Calculations at the r2SCAN level in the unnamed code were used to locate the biaxial strain in the (0001) plane at which AlCuO2 (P6_3/mmc) attains a minimum direct gap of 2.786 eV, to within 0.006 eV. Runs can be carried out only at -3.6, -2.4, -1.2 and 0 %, with no intermediate settings.

A first calculation at 0 % gives a value of 2.821 eV. With the first run placed at one end of the range of settings and its result too high, all remaining candidates lie on a single side. Among them, -1.2 % comes next, and it gives 2.782 eV. With this result inside the tolerance, the search stops, having taken two runs in total. Interpolated between the runs, the setting giving precisely 2.786 eV lies at about -1.08 %.